**Search for a target ionisation energy among single layers that contain sulfur**

The aim is to find which of 8 single layers that contain sulfur has an ionisation energy of 6.25 eV, within 0.05 eV. The ionisation energy is calculated for one candidate at a time with PBEsol in GPAW 26.7.0. The structures used here had been relaxed previously with a separate method, r2SCAN. Values of band gap from earlier calculations are available for all candidates and are given below.

```
candidate     band gap (eV)
ZrHf2TiS8             0.719
W2MoTe2Se2S2          1.386
W2MoSe2S4             1.644
Zr2HfTiS8             0.704
Hf3TiS8               0.707
Zr3TiS8               0.684
Bi2S2O                1.946
W2MoS6                1.573
```

Among single layers that contain sulfur, earlier calculations indicate that those with a larger band gap generally have a lower ionisation energy, and the selection was made on this basis.

The first calculation, for W2MoTe2Se2S2, yields an ionisation energy of 5.12 eV. The result lies below the target, so Zr3TiS8, whose band gap is smaller at 0.684 eV, is calculated next. It yields 6.32 eV. From the last two results, a linear estimate gives a band gap of roughly 0.725 eV. The nearest remaining candidate, ZrHf2TiS8, has 0.719 eV and gives 6.29 eV. Its value lies within the tolerance, and it is thus the crystal sought.